The task is to determine the share of Li replaced by Ag at which the maximum zone-centre vibration frequency of Li3NbS4 (P-43m) reaches 459.9 cm⁻¹, within 5.0 cm⁻¹. This is addressed by calculations with PBEsol in VASP. Only the following settings can be evaluated: 0, 33.3, 66.7 and 100 %.

The search begins at 100 %, which gives 388.4 cm⁻¹. The first run used the setting at one end of the available range, and its result was too low. Only settings on one side therefore remain, and the next run uses 66.7 %. It gives 442.3 cm⁻¹. Moving in the same direction, a run is made at 0 %, since the previous step fell short. It gives 482.9 cm⁻¹. The linear estimate based on the last two runs is approximately 38 %. The closest setting that can be used is 33.3 %, and it yields 461.2 cm⁻¹. This is within the tolerance of the target, and the search ends.